The longitudinal speed of sound across crystals that contain titanium and the crystal closest to a target

We are looking among 11 crystals that contain titanium for one with a longitudinal speed of sound of 6.443 km/s, give or take 0.070 km/s. Each candidate is calculated separately with SevenNet-0 in SevenNet.

The table shows the volume per atom of every candidate, taken from earlier calculations.

```
candidate      structure  volume per atom (Å³)
Ti2WSi2           P4/mbm                15.013
HfTiSiGeO8         I-4m2                10.982
Ti2MnNi3O8          R-3m                10.966
Ba2TiRuO6         P4/mmm                13.260
ZrHf3Ti2N6          C2/m                11.215
Hf2TiCN2           P-3m1                11.316
Hf6TiC7             R-3m                12.252
TiPt3         Cu3Au type                15.443
Zr2Hf2TiAlN6          C2                11.240
Ti2SiGeO8           C2/m                 9.780
Ti2GaFeCo2          Cmcm                12.998
```

In earlier results for crystals that contain titanium, the longitudinal speed of sound was mostly lower where the volume per atom was larger. This tells us which candidate to try next. First up is HfTiSiGeO8, which gives 7.367 km/s. Too high, which points to a larger volume per atom. Ti2GaFeCo2, at 12.998 Å³, gives 5.495 km/s. The linear estimate from the last two results is a volume per atom of about 11.977 Å³. Of those left, Hf6TiC7 is nearest at 12.252 Å³: 6.201 km/s. That is too low, so the next pick has a smaller volume per atom: Zr2Hf2TiAlN6, at 11.240 Å³. It gives 7.013 km/s. A linear estimate through the last two points suggests a volume per atom near 11.950 Å³. Hf2TiCN2, with 11.316 Å³, is the nearest candidate left, and it gives 6.626 km/s. After five runs, the picture is this: the rule points to a volume per atom somewhere from 11.316 Å³ to 12.252 Å³, and we have no untried candidate inside that range. The nearest result came from Hf2TiCN2, with 6.626 km/s.